I searched 10 crystals that contain indium for a formation energy of -0.411 eV/atom within 0.060 eV/atom. The formation energy of each candidate was computed individually with PBE in VASP.

The table below lists the volume per atom of each candidate, taken from earlier calculations.

```json
[
  {"candidate": "In3Ge2BiS8", "structure": "C222", "volume per atom (Å³)": 22.9},
  {"candidate": "TiAlIn4As5P", "structure": "Cm", "volume per atom (Å³)": 27.3},
  {"candidate": "Ga3InSb3N", "structure": "R3m", "volume per atom (Å³)": 25.9},
  {"candidate": "Sc3InN4", "structure": "C2/c", "volume per atom (Å³)": 11.9},
  {"candidate": "Ga3InSb2As2", "structure": "P3m1", "volume per atom (Å³)": 28.4},
  {"candidate": "Ga3InBi3P", "structure": "R3m", "volume per atom (Å³)": 31.5},
  {"candidate": "InBSb2", "structure": "P3m1", "volume per atom (Å³)": 26.5},
  {"candidate": "InGaZnO4", "structure": "R3m", "volume per atom (Å³)": 12.2},
  {"candidate": "Al3GaIn4N8", "structure": "Cm", "volume per atom (Å³)": 13.4},
  {"candidate": "Y4Sc2GaInN8", "structure": "Pm", "volume per atom (Å³)": 13.1}
]
```

For crystals that contain indium, earlier results indicate that the formation energy is mostly higher where the volume per atom is larger. I chose the candidates accordingly.

I began with TiAlIn4As5P, which gave -0.249 eV/atom. To bring the value down, I chose Ga3InSb3N, whose volume per atom is smaller at 25.9 Å³. Its result was 0.077 eV/atom. With Ga3InSb3N, the value moved away from the target instead of toward it, so the volume per atom cannot be the only factor. As the result was above the target, the next candidate needed a smaller volume per atom. In3Ge2BiS8, with 22.9 Å³, gave -0.288 eV/atom. The value was too high. Al3GaIn4N8 has a smaller volume per atom (13.4 Å³) and gave -0.452 eV/atom. This crystal is the one that was sought, and the search ended after four runs.